Calculations with PET-OMat-S in UPET were used to find the biaxial strain in the (001) plane at which the in-plane stress of Co2Mo (cubic Laves) is -8.9 GPa, within 1.0 GPa. Only -2.4, -1.2, +1.2 and +2.4 % can be run, and nothing in between.

At -2.4 % the result is -11.0 GPa.
Current result: too low. More stretching needs more tensile stress, so the correction points one way, and +1.2 % is the next run. It gives 4.5 GPa.
The target lies between the results at -2.4 % and +1.2 %, so next is -1.2 %: -5.2 GPa.
No setting hits the target. -2.4 % and -1.2 % are neighbours and bracket -8.9 GPa, but neither result is within the tolerance. The closest is -2.4 %, at -11.0 GPa. Linear interpolation between the two puts the target at about -2.0 %.

The table below lists every run from this procedure in the order it was carried out.

| strain (%) | in-plane stress (GPa) |
|---|---|
| -2.4 | -11.0 |
| 1.2 | 4.5 |
| -1.2 | -5.2 |